This part of the data set looks for a crystal among 11 crystals that contain palladium whose volume per atom is 20.16 Å³, to within 0.30 Å³. Candidates are calculated one after the other with PBE in VASP. The known mean atomic masses of the candidates are given in the table that follows.

```
candidate     structure  mean atomic mass (u)
Co4Pd              Immm                 68.43
Pd4Se           P-42_1c                100.93
NiAu2Pd2Pt3        Fmm2                156.34
PdPtRu2Si2        P-6m2                 93.30
Pd2SiGe            Pmma                 78.39
Y2InPdSn4        P4/mmm                109.24
Ni2PdPt             R3m                104.72
Nd6Mn4PdPt12     I4/mmm                153.59
Mn2PdPt          P4/mmm                102.84
Mn5Pd15B           P4mm                 89.61
PdWSi              Pnma                106.12
```

Earlier results for crystals that contain palladium show that those with a higher mean atomic mass mostly have a larger volume per atom, and this guided the choice of candidates. The search begins with PdPtRu2Si2, and the calculation gives 13.90 Å³. That result is too low, so the next candidate is a crystal with a higher mean atomic mass: Nd6Mn4PdPt12, whose mean atomic mass is 153.59 u. It gives 19.97 Å³. With this the search ended, since this crystal meets the target of 20.16 Å³, after two runs in total.